Substitution energy across selenium-doped crystals: search for a target value

Among 11 selenium-doped crystals, we look for one whose substitution energy equals 5.006 eV, within 0.200 eV, calculating one candidate after another with r2SCAN in the unnamed plane-wave code.

From earlier calculations, the change in volume per atom of every candidate is already known:

```
candidate  crystal structure                      defect  change in volume (%)
Ga2PN                   P3m1  Se-doped, cell of 36 atoms                   1.5
HgTe             zinc blende  Se-doped, cell of 32 atoms                  −0.1
Sr3Si2Sb4               C2/c  Se-doped, cell of 36 atoms                  −1.4
SrZn2Sb2               P-3m1  Se-doped, cell of 30 atoms                  −0.6
Ru2PS2Br                P2_1  Se-doped, cell of 24 atoms                  −1.3
SiGe5N8                   Pm  Se-doped, cell of 28 atoms                   4.0
AuSnSb                 P2_13  Se-doped, cell of 24 atoms                  −0.6
CdAg2SiS4             Pmn2_1  Se-doped, cell of 32 atoms                   0.9
ZnHgS2                P6_3mc  Se-doped, cell of 32 atoms                   0.9
InAs               rock salt  Se-doped, cell of 32 atoms                   0.4
La2CuO4               I4/mmm  Se-doped, cell of 35 atoms                   4.1
```

The search draws on earlier results for selenium-doped crystals, which show that a larger change in volume per atom mostly comes with a higher substitution energy.

1. First, we calculate Se-doped Ru2PS2Br and obtain −0.131 eV.
2. The result lies below the target. We move to a larger change in volume per atom and take Se-doped La2CuO4 (4.1 %), which yields 5.665 eV.
3. A straight line through the last two results puts the target at a change in volume per atom of about 3.5 %. Of the remaining candidates, Se-doped SiGe5N8 comes nearest (4.0 %) and gives 3.788 eV.

The search closes without a result after three runs. To reach 5.006 eV, the crystal needs change in volume per atom between 4.0 % and 4.1 %, according to the results so far and the search rule. The untried candidates all fall outside that range. Of the computed crystals, Se-doped La2CuO4 gives the closest value, 5.665 eV.